The volume per atom of HfN (rock salt) is to be brought to 11.553 Å³, within 0.010 Å³, by choosing the strain along [111] under uniaxial stress. The calculations use the unnamed code with r2SCAN. Calculations can be done at -1.2, 0, +1.2 and +2.4 % and at no other setting.

The first value, obtained at 0 %, is 11.584 Å³.

It is known that stretching a crystal usually gives it more volume. With the current value too high, the search continues at -1.2 %, which yields 11.528 Å³. The results for the adjacent settings -1.2 % and 0 % enclose 11.553 Å³, yet each lies outside the tolerance. The closest result belongs to -1.2 % and amounts to 11.528 Å³. Joining the two results by a straight line gives an estimate of about -0.7 % for the target.